Finding the thickness of a film with (001) faces that gives TiCu4S4 (I-42m) a wanted minimum direct gap

At which thickness of a film with (001) faces does the minimum direct gap of TiCu4S4 (I-42m) reach 1.35 eV, within 0.02 eV? This is answered with PBE calculations in VASP 6.6.1. The calculations are limited to 5.3, 10.7, 16 and 21.4 Å, and no other settings are possible.

A first calculation at 21.4 Å gives 1.48 eV. Next run: 10.7 Å, which gives 1.35 eV. It was chosen because the first run used a setting at one end of the range and gave too high a value, so all remaining candidates lie on one side. The result falls within the tolerance. No further runs are needed.